The target was an effective hole mass of 0.383 mₑ, within 0.070 mₑ, among 13 crystals of space group Cm. Calculations used PBE in Quantum ESPRESSO 7.5, one candidate at a time. The table below records the band gap of each candidate, taken from earlier calculations.

| candidate | band gap (eV) |
|---|---|
| Al5BP6 | 1.08 |
| La2LuAlO6 | 3.24 |
| Zn6CdHgSe8 | 0.40 |
| Sc3GaInN5 | 1.09 |
| Sc3Al3In2N8 | 1.89 |
| Sc2Ge2Te5 | 0.68 |
| LiZrTiBiO6 | 3.06 |
| La4S5O | 2.13 |
| YAl2In2N5 | 1.16 |
| ZnCdHgS3 | 0.60 |
| Mg2CdHgTe4 | 0.88 |
| MgZn4O5 | 1.09 |
| TiSiN2O | 2.07 |

The search drew on earlier results for crystals of space group Cm, in which a larger band gap mostly coincided with a larger effective hole mass. First, Mg2CdHgTe4 was calculated. Its effective hole mass came out as 0.232 mₑ. The result lay below the target. The next candidate, MgZn4O5, had a larger band gap (1.09 eV) and gave 0.557 mₑ. The last two results, joined by a straight line, pointed to a band gap of about 0.98 eV. Among the remaining crystals, Al5BP6 was closest at 1.08 eV, giving 0.408 mₑ. With this result inside the tolerance, the crystal was identified and no further candidates were examined. The search used three runs.